Calculations with PBEsol in VASP were used to find the biaxial strain in the (001) plane at which SiGe (zinc blende) attains a volume per atom of 21.88 Å³, within 0.03 Å³. Runs are restricted to the settings -0.75, 0, +0.75 and +1.5 %.

The search was begun at 0 %, where 21.48 Å³ was obtained.

Because stretching a crystal usually gives it more volume, a value that is too low indicates on which side the next setting should lie. Accordingly, +0.75 % was tried, with a result of 21.68 Å³.

According to a straight line through the two latest results, the target lies at about +1.50 %. At +1.5 %, the nearest possible setting, 21.87 Å³ was obtained.

This meets the target of 21.88 Å³: at +1.5 %, 21.87 Å³ is obtained. The search required three runs.

The calculations described above are collected in the table that follows, in the order in which they were made.

| strain (%) | volume per atom (Å³) |
|---|---|
| 0 | 21.48 |
| 0.75 | 21.68 |
| 1.5 | 21.87 |